This search runs through 12 films with (110) faces to find an ionisation energy of 4.8 eV, allowing 0.1 eV. Calculations with r2SCAN in VASP are done for one crystal at a time.

The band gap of each candidate is known from earlier calculations and is listed below.

```
candidate,crystal structure,film,band gap (eV)
H4BrN(110),P-43m,14.0 Å,4.396
K2NaAlF6(110),Fm-3m,11.5 Å,6.432
Ge3C2(110),Imm2,8.1 Å,0.192
Zn2CdS3(110),Cmc2_1,11.7 Å,2.614
ZnSnSb2(110),I-42d,4.5 Å,0.670
LiGaSe2(110),I-42d,10.4 Å,2.832
SiN2(110),Pa-3,4.7 Å,0.243
PbSe(110),rock salt,13.2 Å,1.214
CaSe(110),rock salt,12.5 Å,2.289
CdSe(110),zinc blende,6.6 Å,1.866
AlN(110),zinc blende,20.1 Å,3.318
BeSiAs2(110),I-42d,11.3 Å,0.693
```

For films with (110) faces, earlier results indicate that the ionisation energy is mostly higher where the band gap is larger. This serves as a guide. The first candidate is BeSiAs2(110). Its ionisation energy comes out as 5.4 eV. To bring the value down, a candidate with a smaller band gap is taken: Ge3C2(110), at 0.192 eV. The result is 4.8 eV. This crystal is the one sought, and the search ends.